Here the biaxial strain in its plane is varied until the calculated minimum direct gap of SnSe (single layer) lies within 0.020 eV of 0.803 eV. All runs use PBE in Quantum ESPRESSO 7.5. Runs are possible only at the following settings: -2, -1, 0, +1 and +2 %.

The search begins at 0 %, where the calculation gives 0.972 eV. This is too high, and a single run does not show which way the setting should move, so a second run follows at -1 %. It gives 0.892 eV.

Drawing a straight line through the two most recent results puts the target near -2.1 %, so the next run uses the closest available setting, -2 %, and obtains 0.791 eV. The result is within the tolerance, so the workflow accepts it and stops the search.